At which share of In replaced by Al does the entropy at 298 K of InP (zinc blende) reach 21.77 J/(K·mol of atoms), within 0.50 J/(K·mol of atoms)? I answered this with PET-OMAD-S calculations in UPET. Runs are possible at 0, 25, 50, 75 and 100 % and at no other settings.

Starting at 25 %, I get 29.80 J/(K·mol of atoms). The value is above the target. To see which direction lowers it, I ran 0 % next and got 32.07 J/(K·mol of atoms). Moving that way made it worse, so I went to the other side, to 50 %, and got 27.22 J/(K·mol of atoms). Right direction, not far enough yet. Next is 100 %, giving 21.48 J/(K·mol of atoms). That is within the tolerance, so the search ends here.